Screening crystals of two elements for a given effective electron mass

Which of 13 crystals of two elements has an effective electron mass of 0.524 mₑ, within 0.030 mₑ? To answer this, the effective electron mass is computed with PBE, using ABINIT, for one candidate at a time. Earlier calculations give the band gap of each candidate, as listed in the following table.

```
candidate    structure  band gap (eV)
Li3Bi            Fm-3m           0.37
CsAu         CsCl type           1.09
SiGe             P-6m2           0.32
KCl          rock salt           5.05
ZrO2          fluorite           3.29
SrC2              C2/c           2.33
Ta2O5             Pmm2           2.00
GeC7             P-43m           2.45
Li3P          P6_3/mmc           0.71
InP        zinc blende           0.42
ZnS             P6_3mc           2.03
GaP           wurtzite           1.29
Y2O3             P-3m1           4.17
```

Earlier results for crystals of two elements show that those with a larger band gap mostly have a larger effective electron mass. This guides the choice of candidates.

For the first candidate, Li3P, the calculated effective electron mass is 0.297 mₑ. This is too low, so the next candidate should have a larger band gap: ZnS, with 2.03 eV. It gives 0.170 mₑ. The result for ZnS moved away from the target, against the rule of thumb, so the band gap is not the only factor that matters. The search continues. Because the last result is too low, the search moves to a crystal with a larger band gap, namely Y2O3 (4.17 eV). The result is 0.798 mₑ. A linear estimate from the last two results suggests a band gap of roughly 3.24 eV. The closest remaining candidate is ZrO2 (3.29 eV), which yields 0.826 mₑ. Contrary to the rule of thumb, ZrO2 gives a value further from the target. This shows that the band gap does not decide the outcome alone, and the search goes on. Since the result is above the target, a crystal with a smaller band gap is chosen next. This is SrC2, whose band gap is 2.33 eV, and its result is 0.530 mₑ. For SrC2, the result of 0.530 mₑ agrees with 0.524 mₑ within the tolerance, completing the search after five runs.